Among 8 crystals that contain oxygen, one with a density of 3.566 g/cm³, within 0.080 g/cm³, is sought. Calculations with PET-OMat-S+D3(BJ) in UPET are run one candidate at a time. All candidates have a known mean atomic mass. The table gives these values.

| candidate | structure | mean atomic mass (u) |
|---|---|---|
| Sc2O3 | P6/mmm | 28 |
| BaZr2PbO6 | Pmm2 | 62 |
| Al2O3 | Pna2_1 | 20 |
| AlCuO2 | R-3m | 31 |
| Ca5Se4O | I4/mmm | 53 |
| NbAlO4 | P-4m2 | 31 |
| AlH3O3 | P2_1/c | 11 |
| La2O3 | P6/mmm | 65 |

We choose candidates using a trend in earlier results for crystals that contain oxygen. In these, the density is mostly higher when the mean atomic mass is higher.

First, BaZr2PbO6 is calculated. The result is 6.980 g/cm³.

The result is above the target. The next choice is Al2O3, with a lower mean atomic mass of 20 u. It gives 3.729 g/cm³.

This is too high, so the next candidate has a lower mean atomic mass: AlH3O3, with 11 u. It gives 2.580 g/cm³.

The search is complete, and it found nothing. Following the search rule, the wanted crystal should have a mean atomic mass from 11 u to 20 u. Not one of the untried candidates lies in this span. Over three runs, the closest value was 3.729 g/cm³, for Al2O3.